Calculations with LDA, run in FLEUR, are used here to find the pressure that brings the density of states near the Fermi level of VCl3 (R-3) to 0.786 states/eV per atom within 0.007 states/eV per atom. These values rest on structures that had already been relaxed with a different method, PBE+D3(BJ). The search is confined to 0, 2, 4 and 6 GPa, as these are the only settings at which runs can be made.

At 6 GPa, the starting point, the result is 0.766 states/eV per atom. With the first run at a limit of the range and its value too low, the remaining candidates all lie on one side. Trying 2 GPa next gives 0.860 states/eV per atom. One result at 2 GPa is on one side of the target, one at 6 GPa on the other. A run at 4 GPa in between gives 0.801 states/eV per atom. The two neighbouring settings 4 GPa and 6 GPa straddle the target of 0.786 states/eV per atom, but neither result is close enough to count. The smaller miss belongs to 4 GPa, with 0.801 states/eV per atom. Joining the two results with a straight line puts the target at about 4.9 GPa.